# Selecting from point defects in crystals that contain platinum by change in volume per atom

Target: a change in volume per atom of -2.122 %, within 0.300 %, among 12 point defects in crystals that contain platinum. Candidates are computed one by one using rev-vdW-DF2 in VASP 6.6.1.

The distance to the site's neighbours of each candidate is known from earlier calculations and listed below.

| candidate | crystal structure | defect | mean distance to neighbours (Å) |
|---|---|---|---|
| PtSeS | P3m1 | 8.33% N | 2.20 |
| ZrPt2Te3Se3 | Cm | 16.7% In | 2.87 |
| PdPtS4 | P2/m | Sn-doped, cell of 24 atoms | 2.56 |
| Pt3Te2Se2S2 | P3m1 | N-doped, cell of 36 atoms | 2.22 |
| PtSnSe2S2 | P3m1 | P-doped, cell of 24 atoms | 2.60 |
| Pt4Se7S | Pm | 14.3% As | 2.53 |
| HfPt3Te4Se4 | P3m1 | I-doped, cell of 36 atoms | 2.71 |
| PtSnSe4 | P-3m1 | Sb-doped, cell of 24 atoms | 2.80 |
| PdPtTe2 | R3m | 25% As | 2.46 |
| PtSn2Se2S4 | P-3m1 | Br-doped, cell of 36 atoms | 2.88 |
| PtS2 | CdI2 type | I-doped, cell of 27 atoms | 2.73 |
| PtTeSe | P3m1 | Sb-doped, cell of 27 atoms | 2.86 |

For point defects in crystals that contain platinum, earlier results mostly pair a larger distance to the site's neighbours with a larger change in volume per atom, and this guides the search.

The first candidate is ZrPt2Te3Se3 with 16.7% In, with a change in volume per atom of 1.724 %. Too high. Next is Sn-doped PdPtS4, with the smaller distance to the site's neighbours of 2.56 Å, giving 5.305 %. The result for Sn-doped PdPtS4 moved away from the target, against the rule of thumb, so the distance to the site's neighbours is not all that counts. The search continues. Since the value is too high, we pick PtSeS with 8.33% N with its smaller distance to the site's neighbours (2.20 Å) and obtain -1.891 %. That is within tolerance. This crystal is the one looked for, and the search ends.